We look for a crystal among 12 films with (010) faces whose ionisation energy is 6.4 eV, to within 0.1 eV. Each candidate is calculated separately with HSE06@PBE, using GPAW. The crystal structures had been relaxed with PBEsol before these calculations.

For each candidate, the band gap is known from previous calculations, as listed here.

| candidate | crystal structure | film | band gap (eV) |
|---|---|---|---|
| ZrHfSO3(010) | – | 10 Å, S at the surface | 3.70 |
| AlGa2N3(010) | Imm2 | 14.2 Å | 3.43 |
| Al2In2BAs5(010) | Cm | 4.0 Å | 2.21 |
| SiGeO4(010) | Pc | 7.1 Å | 4.95 |
| MgCd3S4(010) | P2_1/m | 7.6 Å | 1.45 |
| AlGa3SbAs3(010) | Cm | 6.1 Å | 0.64 |
| AlGa2InS6(010) | Cm | 3.7 Å | 2.46 |
| AlGa4As4P(010) | Cm | 4.0 Å | 2.38 |
| B4PN3(010) | Cm | 4.1 Å | 2.75 |
| AlBN2(010) | Pmc2_1 | 5.0 Å | 3.14 |
| MgZn2Te2Se(010) | Imm2 | 4.3 Å | 2.62 |
| Ge2TeS(010) | Cm | 9.9 Å | 0.95 |

To guide the choice, we rely on a trend seen in earlier results for films with (010) faces: where the band gap is larger, the ionisation energy is mostly higher as well. The first candidate is Al2In2BAs5(010). Its ionisation energy comes out as 5.8 eV. Too low. The next candidate should have a larger band gap, so we take B4PN3(010), whose band gap is 2.75 eV. Result: 6.8 eV. From a linear estimate through the two most recent results, the target should lie at a band gap of about 2.53 eV. The next candidate is AlGa2InS6(010), with 2.46 eV, and it gives 6.4 eV. That meets the target of 6.4 eV, so the search stops with this crystal.